Our goal is a Young's modulus of 119 GPa, within 4 GPa, among 15 crystals that contain arsenic. We run PET-OMat-S in UPET on one candidate at a time.

For each candidate, the volume per atom is known from previous calculations:

| candidate | volume per atom (Å³) |
|---|---|
| Al2In5As3P4 (R3m) | 26.015 |
| Ga4SbAs2P (Pc) | 24.436 |
| Ga2InAsP2 (Imm2) | 23.531 |
| Ga6Sb3As2P (P31m) | 26.384 |
| Ga4SbAsP2 (Cm) | 23.682 |
| AlGaInAs3 (Pm) | 25.551 |
| Cu3AsSeS3 (R3m) | 19.492 |
| Al6BiSbAs4 (C222) | 26.091 |
| HfVAsP (Imm2) | 16.717 |
| GaIn2SbAsP (Pc) | 28.746 |
| Al3As2P (Cc) | 22.599 |
| SrMnFeAsO6 (R3) | 12.262 |
| Al2In2SbAs3 (Pm) | 28.034 |
| Ga6As3PN2 (P31m) | 18.741 |
| Al4SbAs3 (P3m1) | 25.133 |

The choice is guided by what earlier results show for crystals that contain arsenic: where the volume per atom is larger, the Young's modulus is mostly lower. We start with HfVAsP, which gives 172 GPa. Since the result is too high, the next candidate should have a larger volume per atom. We take Ga4SbAs2P (24.436 Å³) and get 93 GPa. Fitting a straight line to the last two results gives a volume per atom of about 21.896 Å³. The best match left is Al3As2P (22.599 Å³), which comes out at 104 GPa. The last two results give a linear estimate of about 20.094 Å³ for the volume per atom. Of the crystals still left, Cu3AsSeS3 is closest at 19.492 Å³. Its result is 63 GPa. The result for Cu3AsSeS3 breaks the rule of thumb, a reminder that the volume per atom is not the only factor. The search continues. We are below the target. The next crystal, Ga6As3PN2, has a smaller volume per atom (18.741 Å³) and gives 117 GPa. Its value is close enough to 119 GPa, which makes it the crystal we wanted. The search took five runs.